Picking a crystal from crystals that contain iron to match a set mean nearest-neighbour distance

Here I look among 12 crystals that contain iron for one with a mean nearest-neighbour distance of 2.406 Å within 0.020 Å, calculating each candidate in turn with PBEsol in the unnamed plane-wave code. I use the known mean atomic mass of the candidates, given in the following table.

```
candidate           mean atomic mass (u)
Fe2Ni3Ru3 (Pmmm)                    73.9
Al2InFe3Co6 (Immm)                  57.5
Fe2CoNi2 (R3m)                      57.6
Fe4N (Pm-3m)                        47.5
Fe5Co2Ni3 (P2/m)                    57.3
Mn5Fe3Pt8 (Amm2)                   125.2
Fe6CoPt (R-3m)                      73.6
Fe2Ge (P6_3/mmc)                    61.4
FeRh2S4 (C2/m)                      55.7
FeNi (Fmmm)                         57.3
Fe2Ni (I4/mmm)                      56.8
Fe4B3 (C2/c)                        36.5
```

I choose using a trend from earlier results for crystals that contain iron: where the mean atomic mass is higher, the mean nearest-neighbour distance is mostly larger as well.

I begin with FeRh2S4 and get a mean nearest-neighbour distance of 2.287 Å. The result is below the target. Next I try Fe2Ni3Ru3, whose mean atomic mass is higher (73.9 u), and obtain 2.535 Å. A straight line through the last two results puts the target at a mean atomic mass of about 64.4 u. Of the crystals left, Fe2Ge comes nearest (61.4 u), and it gives 2.379 Å. To bring the value up I need a higher mean atomic mass, so I calculate Fe6CoPt (73.6 u) and find 2.414 Å. This crystal is the answer, and I need no further candidates.